**Search for the biaxial strain in the (111) plane that gives Ni (fcc) the wanted density**

Using LAMMPS 22 Jul 2025 with MEAM, a series of runs for Ni (fcc) was made to locate the biaxial strain in the (111) plane that gives a density of 8.87 g/cm³ to within 0.02 g/cm³. Only the settings -0.75, 0, +0.75 and +1.5 % were accessible in the calculations.

The search begins at +1.5 %, where the result is 8.74 g/cm³. Given that stretching a crystal usually lowers its density, and that the value so far is too low, the next setting is 0 %. It gives 8.93 g/cm³. From a straight line through the two most recent results, the target should be met at roughly +0.47 %. At +0.75 %, the nearest available setting, the result is 8.83 g/cm³. Between the adjacent settings 0 % and +0.75 % the results enclose 8.87 g/cm³ without either lying within the tolerance. A linear estimate between them gives about +0.45 %. The closest of the computed results is 8.83 g/cm³, obtained for +0.75 %.